Finding the strain along [010] under uniaxial stress that gives Li2CoGeO4 (P2/m) the wanted mean nearest-neighbour distance

Let's find, for Li2CoGeO4 (P2/m), the strain along [010] under uniaxial stress at which the mean nearest-neighbour distance is 1.9690 Å, allowing 0.0006 Å either way. The calculations are done with PBEsol in Quantum ESPRESSO. The runs available to us cover -1, 0, +1 and +2 %, and nothing in between.

We start at 0 % and get 1.9743 Å. So far the result is too high. We know that stretching a crystal usually moves its atoms apart. That points us to −1 %, which comes out at 1.9693 Å. Here the result is inside the tolerance, and the search is done after two runs.